This search looked for the biaxial strain in the (0001) plane that brought the strain normal to the plane of TiSiC2 (R3m) to −1.0 %, within 0.1 %, using PET-MAD-S 1.6+D3(BJ) calculations in UPET. The settings open to the runs were limited to -2, -1, +1 and +2 %.

A first run was made at −2 %, giving 1.0 %. At this point the result was too high. It is known that a crystal that is stretched in a plane usually gets thinner across it, so the search moved to −1 %. This gave 0.5 %. A straight line through the last two runs reached the target at about +2.0 %. The nearest available setting was +2 %, which gave −1.0 %. That value was close enough to −1.0 %, and the search stopped there, having taken three runs.